Matching a wanted work function within films with (001) faces that contain silicon

I searched 8 films with (001) faces that contain silicon for a work function of 4.727 eV, allowing 0.040 eV either way, calculating one candidate at a time with PBE in VASP.

From earlier calculations I already have the mean nearest-neighbour distance of every candidate. They are listed here:

```
candidate      crystal structure                     film  mean nearest-neighbour distance (Å)
CoPdSi2(001)                P2_1                    4.7 Å                                 2.35
Co3NiSi4(001)                  –   9 Å, Ni at the surface                                 2.31
LaMnSi2(001)                Cmcm                    6.0 Å                                 2.56
NiSi(001)                      –  11 Å, Ni at the surface                                 2.33
TiSi2(001)                  Fddd                    6.4 Å                                 2.54
CoIrSi2(001)                P2_1                    9.3 Å                                 2.36
Ru2SiGe(001)                P2_1                    4.8 Å                                 2.45
Ta3Si5Ge(001)                 C2                    6.6 Å                                 2.63
```

In my earlier results for films with (001) faces that contain silicon, those with a larger mean nearest-neighbour distance mostly have a smaller work function. I used this to guide the choice, but only within films with (001) faces that contain silicon.

For the first candidate, Ru2SiGe(001), I obtained 4.638 eV. That is too low, so I moved to a crystal with a smaller mean nearest-neighbour distance: CoPdSi2(001), at 2.35 Å. It gave 4.709 eV. The value is close enough to 4.727 eV, so this crystal is the one I wanted, found after two runs.